On the share of K replaced by Cs required for a prescribed entropy at 298 K of KLaS2 (R-3m)

We determine the share of K replaced by Cs at which the entropy at 298 K of KLaS2 (R-3m) reaches 37.3 J/(K·mol of atoms) to within 0.2 J/(K·mol of atoms), using PBEsol calculations performed with VASP 6.6.1. Calculations could be carried out only at 0, 33.3, 66.7 and 100 %.

The first run, at 100 %, gives 39.8 J/(K·mol of atoms). A result that is too high at the outermost setting leaves only one direction open. The subsequent run therefore used 66.7 %, for which the value was 38.7 J/(K·mol of atoms). The straight line through the preceding two runs meets the target at roughly 24 %. At the nearest available setting, 33.3 %, the result is 37.2 J/(K·mol of atoms). This value lies within the tolerance, and the search therefore ends after three runs.

For reference, the complete sequence of runs is given in the following table.

```
share replaced (%)  entropy at 298 K (J/(K·mol of atoms))
100                                                  39.8
66.7                                                 38.7
33.3                                                 37.2
```